**Setting the shear strain between [11-20] and [1-100] to obtain a given band gap for SnSe2 (CdI2 type)**

To find where the band gap of SnSe2 (CdI2 type) equals 1.23 eV within 0.02 eV, we vary the shear strain between [11-20] and [1-100] and calculate each setting with HSE06+D3 in VASP. We compute this quantity only at 0, +1.5, +3 and +4.5 %.

At +4.5 %, the calculation yields 1.17 eV. The search starts at one end of the range, where the value turns out too low. The remaining settings all lie on one side, and the run with +3 % returns 1.26 eV. Neither +3 % nor +4.5 % yields a result within the tolerance, although the target of 1.23 eV lies between them. We report +3 % as the closest, with 1.26 eV, and a straight line through both results meets the target at about +3.5 %.